## Searching crystals of four elements for a target formation energy

Goal: a formation energy of -0.2323 eV/atom, within 0.0400 eV/atom, among 10 crystals of four elements. Candidates are calculated singly with PET-OMAD-S+D3(BJ) in UPET.

The table below lists the mean atomic mass of every candidate, known beforehand.

```
candidate   structure  mean atomic mass (u)
AlGaInP3           P1                 50.74
AlIn3As2P2       Fmm2                 72.90
Sc2GaInN4        C2/m                 41.31
GaInSbP            Cm                 84.32
YSc4InN6           Cm                 38.97
WMoTe2S2           Cm                 99.85
Be2GaN2Cl       P-6m2                 25.20
LiGaSeS          P2/c                 46.92
AsPTe2Se          R3m                 88.01
AlIn3Sb3As        R3m                101.46
```

For crystals of four elements, earlier results link mean atomic mass and formation energy: where the mean atomic mass is higher, the formation energy is mostly higher. This trend guides the choice.

1. We start with AlIn3Sb3As and obtain -0.0297 eV/atom.
2. Above the target: the next choice is AsPTe2Se, with a lower mean atomic mass of 88.01 u, giving -0.0091 eV/atom.
3. For AsPTe2Se, the result lies further from the target than before. This shows that the mean atomic mass does not determine everything. Since the value is too high, the next choice is AlIn3As2P2, whose mean atomic mass is lower at 72.90 u. The result is -0.2084 eV/atom.

This crystal is the one sought, and the search ends.